Finding a wanted band gap among crystals that contain magnesium

We search 12 crystals that contain magnesium for a band gap of 1.050 eV, within 0.200 eV. Each candidate is calculated in turn with PBE+D3(BJ) in CP2K 2026.2.

The formation energy of each candidate is known from earlier calculations:

```
candidate     structure  formation energy (eV/atom)
MgCdSn2O6            R3                       −1.71
NaMgHI2            P2/m                       −0.95
MgZn2CdTe4           Cm                       −0.55
MgCd4O5             R3m                       −1.29
NaMgHCl2           P2/m                       −1.37
Lu2MgS4          spinel                       −2.03
MgAl2As2           R-3m                       −0.31
Na4MgTe2BrCl       I4mm                       −1.23
BaMg2Sb2          P-3m1                       −0.74
MgB2F8            P-3m1                       −2.96
CaMg2          P6_3/mmc                       −0.16
Mg2SnSe3           Immm                       −0.94
```

Earlier data on crystals that contain magnesium show a trend. A higher formation energy mostly comes with a smaller band gap.

NaMgHCl2 is calculated first. The band gap is 4.328 eV. This is too high. A crystal with a higher formation energy is next: MgAl2As2, with −0.31 eV/atom. It gives 0.000 eV. From a straight line through the last two points, the target lies near a formation energy of −0.57 eV/atom. We take MgZn2CdTe4, at −0.55 eV/atom, and get 1.096 eV. This crystal matches the target. No further candidates are needed.